## Which pressure gives ScAs (rock salt) the wanted phonon-limited resistivity at 300 K

The aim is to find the pressure at which ScAs (rock salt) has a phonon-limited resistivity at 300 K of 12.20 μΩ cm, to within 0.20 μΩ cm. Calculations use PBEsol in the unnamed code. Runs are possible only at 0, 2, 4 and 8 GPa, so the answer is limited to these settings.

The search begins at 0 GPa, which gives 14.09 μΩ cm. Run one was made at the edge of the available settings. Its value was too high, which leaves settings on one side only. Setting 2 GPa comes next and gives 13.00 μΩ cm. Drawing a straight line through the last two points gives about 3.5 GPa. The nearest setting we can use, 4 GPa, yields 12.15 μΩ cm. That meets the target of 12.20 μΩ cm within the tolerance. The search ends after three runs.